## Which of the films that contain strontium has the wanted surface energy

Among 16 films that contain strontium, we looked for one with a surface energy of 0.19 J/m², allowing 0.03 J/m², and evaluated the candidates one by one with SevenNet-0 in SevenNet 0.13.0.

Earlier calculations give the mean nearest-neighbour distance of each candidate, listed below.

```
candidate          crystal structure    film  mean nearest-neighbour distance (Å)
SrCaPBr(110)                  P4/mmm  12.3 Å                                 2.97
SrCaTeS(11-20)                   R3m  11.0 Å                                 2.91
SrFe2As2(100)                 I4/mmm   7.9 Å                                 2.47
SrCa3(111)                Cu3Au type   6.4 Å                                 3.87
SrCd(110)                  CsCl type  16.9 Å                                 3.44
Sr2ZnCu2S2O2(100)             I4/mmm   7.9 Å                                 2.25
SrO(001)                   rock salt   7.8 Å                                 2.56
SrPbF4(11-20)                   R-3m   8.3 Å                                 2.40
Sr2MgWO6(100)                   I4/m  11.3 Å                                 2.03
BaSrZr2O6(100)                 I-42m   5.8 Å                                 2.13
SrCaCdPt2(010)                  Imm2   5.8 Å                                 2.76
Sr2ScBiO6(11-20)                 R-3   5.8 Å                                 2.12
Sr2HfSnO6(100)                  I4/m  11.4 Å                                 2.14
BaSrI2F2(010)                 P2_1/m   6.8 Å                                 2.68
SrBi3(111)                Cu3Au type  14.4 Å                                 3.40
SrNi2As2(101)                 I4/mmm   7.7 Å                                 2.44
```

Among films that contain strontium, a larger mean nearest-neighbour distance has mostly gone with a lower surface energy in earlier results, and this guides which candidate to try.

1. A first calculation for SrCaTeS(11-20) yields a surface energy of 0.58 J/m².
2. This is too high, so we turned to a crystal with a larger mean nearest-neighbour distance: SrCd(110), whose mean nearest-neighbour distance is 3.44 Å, gives 0.26 J/m².
3. The result exceeds the target, so the next choice was SrCa3(111), with its larger mean nearest-neighbour distance of 3.87 Å. It gives 0.19 J/m².

With this the target of 0.19 J/m² is met within the tolerance, and this crystal is the answer.